Mean nearest-neighbour distance of ZrSi4GeN8 (Pm) as a function of biaxial strain in the (001) plane

The question here is at which biaxial strain in the (001) plane the mean nearest-neighbour distance of ZrSi4GeN8 (Pm) comes within 0.001 Å of 1.760 Å. I answered it with PBE calculations in VASP 6.6.1. Only the settings -3.6, -2.4, -1.2 and 0 % are open to calculation here.

A first calculation at 0 % gives 1.772 Å. So far the value is too high. Since stretching a crystal usually moves its atoms apart, I moved to -1.2 %, which gives 1.766 Å.

A straight line through the two latest runs points to about -2.4 %. The nearest available setting is -2.4 %, where I obtained 1.760 Å. With this result the search is finished, after three runs in total.